### Searching crystals that contain fluorine for a given entropy at 298 K

The question is which of 10 crystals that contain fluorine reaches an entropy at 298 K of 23.42 J/(K·mol of atoms), give or take 0.40 J/(K·mol of atoms). Each candidate gets its own r2SCAN calculation in VASP. For each candidate, the mean nearest-neighbour distance is already known from earlier calculations, as shown in the table.

```
candidate  structure  mean nearest-neighbour distance (Å)
CaPbF4        P4/mmm                                2.423
CaPb3F8        Pm-3m                                2.448
CaF2            Pnma                                2.318
Ca3CdF8        Pm-3m                                2.354
CaCdF4        P4/mmm                                2.349
CaCd3F8        Pm-3m                                2.345
CaF2        fluorite                                2.360
PbF2        fluorite                                2.563
CdF2        fluorite                                2.340
Ca3PbF8        Pm-3m                                2.397
```

Looking at earlier results for crystals that contain fluorine, we see that a larger mean nearest-neighbour distance usually comes with a higher entropy at 298 K. That tells us where to look. Starting with CaPbF4, the result is 29.12 J/(K·mol of atoms). Since the result is above the target, we pick CdF2 with its smaller mean nearest-neighbour distance of 2.340 Å. That gives 26.66 J/(K·mol of atoms). The value being too high, the search turns to CaF2 (Pnma), which has a smaller mean nearest-neighbour distance (2.318 Å). Its calculated value is 23.26 J/(K·mol of atoms). This crystal fits, and the search ends after three runs.